Setting the ionisation energy of GeO2 (P3_121) by adjusting the thickness of a film with (0001) faces

Using PBE in GPAW 26.7.0, we look for the thickness of a film with (0001) faces that brings the ionisation energy of GeO2 (P3_121) to 8.301 eV, within 0.007 eV. Any answer must be taken from the settings that can actually be run, which are 7.7, 9.6, 11.5 and 13.4 Å.

At 7.7 Å, the first value obtained is 8.211 eV.

With the first run at the end of the available range and its result too low, the search can only move one way. Next is 11.5 Å, which gives 8.300 eV.

That is within the tolerance, and the search is complete.